The search covers 10 crystals that contain zinc. Target: a transverse speed of sound of 4.171 km/s, within 0.100 km/s. Each candidate is calculated in turn, with PBE in VASP. Known values of the volume per atom, from earlier calculations, are as follows:

| candidate | structure | volume per atom (Å³) |
|---|---|---|
| Mg3Zn2O5 | C2/m | 9.832 |
| Li4ZnCdCl8 | F-43m | 21.339 |
| ZnTe | wurtzite | 29.527 |
| ZnCdHgS3 | P3m1 | 24.343 |
| Mg5ZnSe6 | Cmmm | 20.628 |
| BaZnSbF | P4/nmm | 24.702 |
| MgZnCdHgSe4 | Pm | 27.624 |
| Zn2Pt | antifluorite | 17.794 |
| MgZnCd2S4 | I-4 | 23.701 |
| Mg5ZnS6 | Cmmm | 17.631 |

For crystals that contain zinc, volume per atom and transverse speed of sound tend to move in opposite directions. Earlier results show a larger volume per atom mostly paired with a lower transverse speed of sound. This steers the choice.

Candidate one is Zn2Pt. Result: 1.112 km/s. The value lies below the target. A candidate with a smaller volume per atom is needed. Mg3Zn2O5, at 9.832 Å³, gives 4.319 km/s. Too high. Mg5ZnS6, with a larger volume per atom of 17.631 Å³, comes next. It yields 4.129 km/s. This is the crystal sought. The search ends.